Among 14 crystals of three elements, I'm looking for one whose density comes to 12.822 g/cm³, within 0.300 g/cm³. Method: WC in SIESTA, one candidate per run. For reference, the mean atomic mass of each candidate, known beforehand:

| candidate | structure | mean atomic mass (u) |
|---|---|---|
| ZnGeN2 | I-42d | 42 |
| NaNbSe2 | P6_3/mmc | 68 |
| Ni6SbTe2 | I4mm | 81 |
| Zn2PdPt | Pmmm | 108 |
| KTlO | C2/m | 86 |
| Sn4PbS5 | I4/mmm | 84 |
| TiNiSi | Pnma | 45 |
| ZnIn3Pt2 | R3m | 133 |
| Hf3VO8 | C2/m | 60 |
| Zr2V3Ni | R-3m | 66 |
| La5ScO9 | R3 | 59 |
| ZrMoN2 | P-3m1 | 54 |
| ZrTiO4 | Pmc2_1 | 34 |
| CaTiO3 | cubic perovskite | 27 |

For crystals of three elements, previous results show the density is mostly higher where the mean atomic mass is higher. We use this to pick the next candidate. ZrMoN2 goes first and comes out at 8.150 g/cm³. Too low. Going to a higher mean atomic mass, I picked Zn2PdPt (108 u), which gives 12.938 g/cm³. That is the one. Finished after two runs.